**Searching crystals that contain platinum for a target mean nearest-neighbour distance**

Which of 12 crystals that contain platinum has a mean nearest-neighbour distance of 2.6111 Å, within 0.0100 Å? We calculate the mean nearest-neighbour distance one candidate at a time with EAM in LAMMPS 22 Jul 2025. The table lists the mean atomic mass of each candidate, which is already known.

| candidate | structure | mean atomic mass (u) |
|---|---|---|
| FeNi6Pt | Fm-3m | 75.4 |
| Ag3Pt4 | I4/mmm | 157.7 |
| AuPt2 | I4/mmm | 195.7 |
| Co3Pt3Mo2 | P-4m2 | 119.2 |
| Fe2CoPt | P-6m2 | 91.4 |
| FeNi4Pd2Pt | P4mm | 87.3 |
| FeCo2Pt3 | P4/mmm | 126.5 |
| Fe4Ni3Pt | P4/mmm | 74.3 |
| CoPt2 | I4/mmm | 149.7 |
| TaPt5 | C2/m | 192.7 |
| Fe2CoNi2Pd2Pt | Pmmm | 87.0 |
| Cu3AgPt2 | Amm2 | 114.8 |

Earlier results for crystals that contain platinum suggest a rule of thumb. If the mean atomic mass is higher, the mean nearest-neighbour distance is mostly larger as well, and this steers the search. First comes TaPt5, with a result of 2.7672 Å. Too high, so we pick FeCo2Pt3, with a lower mean atomic mass of 126.5 u, and get 2.6129 Å. This is the crystal we look for, and no further candidates are needed.